The mean nearest-neighbour distance of NbMo (Cmmm) was to be brought to 2.79 Å, within 0.01 Å, by choice of the biaxial strain in the (100) plane. The runs used PBEsol in GPAW 26.7.0. The set of settings was fixed in advance at -1.5, 0, +1.5 and +3 %, so runs could be made at these values only.

The search began at 0 %, which gave 2.75 Å. The next setting, +3 %, was chosen on the side indicated by the fact that stretching a crystal usually moves its atoms apart, as the value so far was too low. It gave 2.79 Å. This was within the tolerance, and the search ended after two runs.